To find the pressure for which the volume per atom of SiC (wurtzite) equals 8.35 Å³ within 0.10 Å³, we run a series of r2SCAN calculations in the unnamed code. We can run calculations at -2, -1, 0, 30 and 75 GPa, and at no other settings.

Our first run is at 0 GPa and gives 10.34 Å³. It is well established that pressure lowers the volume per atom. With the current value too high, the sensible next choice is 75 GPa, and it yields 8.32 Å³. The result falls within the tolerance, which completes the search in two runs.